The question here is simple: which biaxial strain in the (001) plane gives ZnTe (zinc blende) a band gap of 1.08 eV, to within 0.01 eV? We answer it step by step with PBEsol calculations in Quantum ESPRESSO. Only the following settings are available for the runs: 0, +1, +2 and +3 %.

Starting at 0 %, we obtain 1.27 eV.

Our first run sat at one end of the range of settings, and the value it gave was too high. The only way forward is towards the other end, so we try +2 % next and obtain 1.08 eV. This is near enough to 1.08 eV, so we stop after two runs.